You wanted to know what pressure brings the minimum direct gap of Al3GaSb4 (P-43m) to 1.87 eV, give or take 0.01 eV. I ran B3LYP calculations in PySCF to find out. The crystal structures themselves come from an earlier relaxation with PBE. The calculations can only be run at 0, 1.5, 3 and 6 GPa.

The first run, at 0 GPa, gave 1.74 eV. The first run used a setting at one end of the range, and its result was too low. That leaves only the settings on one side, so I tried 1.5 GPa next, which gave 1.83 eV. The change was in the right direction, only too small. The next run, further on at 3 GPa, gave 1.87 eV. That falls within the tolerance, so no further runs were needed.